Candidates among crystals of space group I4/mmm with a prescribed density

Which of 15 crystals of space group I4/mmm has a density of 8.339 g/cm³, within 0.300 g/cm³? The density is calculated for one candidate at a time, with PBE+D3(BJ) in the unnamed plane-wave code. For all candidates, the mean atomic mass is known beforehand. The values are listed below.

| candidate | mean atomic mass (u) |
|---|---|
| Br | 79.9 |
| Sn | 118.7 |
| PbSe | 143.1 |
| BaO2 | 56.4 |
| Al2Cu | 39.2 |
| TiAl3 | 32.2 |
| Hg | 200.6 |
| Ga3Sb | 82.7 |
| Rb2As | 82.0 |
| Cu | 63.5 |
| Al | 27.0 |
| PCS4 | 28.5 |
| Rb | 85.5 |
| In | 114.8 |
| Ga | 69.7 |

For crystals of space group I4/mmm, earlier results indicate that the mean atomic mass and the density mostly rise together. Candidates were therefore chosen on this basis.

The first candidate is Br, and its density comes out as 4.618 g/cm³. Since the value is too low, a candidate with a higher mean atomic mass is chosen. PbSe (143.1 u) gives 8.235 g/cm³. PbSe meets the target with 8.235 g/cm³, after two runs.